### Searching crystals that contain gallium for a target band gap

Which of 13 crystals that contain gallium had a band gap of 2.26 eV, within 0.08 eV? To find out, we calculated the band gap of one candidate at a time, using G0W0@PBE in ABINIT. We did not relax the structures in this step. They had already been relaxed with PBE.

The mean atomic mass of each candidate was known beforehand and is listed below.

```
candidate         mean atomic mass (u)
ScGaN2 (P-4m2)                      36
ScGaInN3 (P3m1)                     45
Al2GaN3 (P3m1)                      28
AlGa2AsP2 (P3m1)                    51
CaGaSiH (P3m1)                      35
YGaN2 (P3m1)                        47
NbGaO4 (Cmmm)                       38
AlGa2As3 (P3m1)                     65
Al2GaAs3 (P3m1)                     58
AlGa2P3 (P3m1)                      43
CaGaSnH (P3m1)                      57
GaAlP2 (P-4m2)                      40
SrGaSnH (P3m1)                      69
```

We used a trend seen in earlier results for crystals that contain gallium: those with a higher mean atomic mass mostly had a smaller band gap. This guided which candidate we picked.

1. We started with NbGaO4. Its band gap was 2.77 eV.
2. This was too high, so next we chose a crystal with a higher mean atomic mass: ScGaInN3, whose mean atomic mass is 45 u. It gave 1.34 eV.
3. The last two results defined a straight line, which met the target at a mean atomic mass of about 40 u. We chose GaAlP2 (40 u) as the closest match and obtained 2.29 eV.

This was the crystal we had been looking for, so the search stopped here.